# Finding the share of Ge replaced by Sn that gives Si2Ge (C2/m) a wanted lattice parameter b

This section searches for the share of Ge replaced by Sn that brings the lattice parameter b of Si2Ge (C2/m) to 5.659 Å, within 0.020 Å. All runs use PBEsol in the unnamed code. Only the settings 0, 25, 50, 75 and 100 % are open to us for calculations.

At 25 %, our first run yields 5.576 Å.

Because the result is too low and one run gives no direction, we add a run at 50 %, which yields 5.647 Å.

The result falls within the tolerance, so no further run is needed.